## Looking through crystals that contain platinum for the right band gap

Here the task was to find, among 9 crystals that contain platinum, a crystal with a band gap of 0.576 eV (tolerance 0.040 eV). We worked through them one by one with LDA calculations in ABINIT. Before any of this, the crystal structures had been relaxed with PBE+D3(BJ).

The mean atomic mass of every candidate was already known and was listed as follows.

```json
[
  {"candidate": "PtO2", "structure": "P6_3mc", "mean atomic mass (u)": 75.7},
  {"candidate": "PtSO", "structure": "R3m", "mean atomic mass (u)": 81.0},
  {"candidate": "PtSnS4", "structure": "P2/m", "mean atomic mass (u)": 73.7},
  {"candidate": "PtSnS4", "structure": "P-3m1", "mean atomic mass (u)": 73.7},
  {"candidate": "Ta2Pt2Se7S", "structure": "Pm", "mean atomic mass (u)": 111.4},
  {"candidate": "PtTe2", "structure": "CdI2 type", "mean atomic mass (u)": 150.1},
  {"candidate": "PtSe2", "structure": "CdI2 type", "mean atomic mass (u)": 117.7},
  {"candidate": "ZrPtS4", "structure": "P2/m", "mean atomic mass (u)": 69.1},
  {"candidate": "PtS2", "structure": "CdI2 type", "mean atomic mass (u)": 86.4}
]
```

Earlier results for crystals that contain platinum showed that those with a higher mean atomic mass mostly had a smaller band gap. We used that to guide the choice.

We started with PtS2, which gave 0.000 eV.

Since the result was below the target, we moved to a lower mean atomic mass and took PtSnS4 (P2/m) (73.7 u), which gave 0.595 eV.

This was the crystal we wanted, so we stopped there.